### Finding the biaxial strain in the (111) plane that gives AlN (rock salt) a desired in-plane stress

Here the question is at which biaxial strain in the (111) plane the in-plane stress of AlN (rock salt) comes to -9.91 GPa (within 1.00 GPa). Calculations with r2SCAN in VASP 6.6.1 provide the answer. Runs are available at -1.6, -0.8, +0.8 and +1.6 % and at no other settings.

Beginning at +0.8 %, we find 5.99 GPa.

The value so far is too high. Since more stretching needs more tensile stress, the next run moved to -1.6 %, which gave -13.30 GPa.

The runs at -1.6 % and +0.8 % bracket the target. At -0.8 %, in between them, we obtain -6.42 GPa.

No available setting meets the tolerance. The target of -9.91 GPa lies between the results for the neighbouring settings -1.6 % and -0.8 %, but neither is close enough. The nearer of the two is -1.6 %, at -13.30 GPa, and a straight line between the two results reaches the target at about -1.21 %.